Selecting from crystals that contain potassium by bulk modulus

The question is which of 12 crystals that contain potassium has a bulk modulus of 75.26 GPa within 3.00 GPa. To answer it, we calculate the bulk modulus with PBEsol in Quantum ESPRESSO, taking the candidates one by one. Before starting, we list the formation energy of each candidate, which is known from earlier calculations.

| candidate | structure | formation energy (eV/atom) |
|---|---|---|
| K2SrSb2O7 | I4/mmm | -1.8663 |
| K3AgCl4 | Pm-3m | -1.5421 |
| RbK2TaO8 | I-4 | -1.4931 |
| CsKBr2 | P-3m1 | -1.8558 |
| KGeI3 | cubic perovskite | -0.9168 |
| K2PtCl4 | P4/mmm | -1.3890 |
| K8SeS3 | Pm-3m | -1.0834 |
| KN3 | R-3m | -0.2372 |
| K4HCl3 | Pm-3m | -1.5379 |
| KY2AgO4 | C2/m | -2.5006 |
| K2MgZnF6 | Fm-3m | -2.9317 |
| CsKTe | half-Heusler | -0.9881 |

Within crystals that contain potassium, earlier results show that a lower bulk modulus is mostly found together with a higher formation energy, and we let this guide the choice.

1. The search opens with K2PtCl4, whose calculated bulk modulus is 14.68 GPa.
2. As the last result is too low, we pick K2MgZnF6, whose formation energy of -2.9317 eV/atom is lower, and find 76.88 GPa.

With this result inside the tolerance, we have found the crystal we were looking for.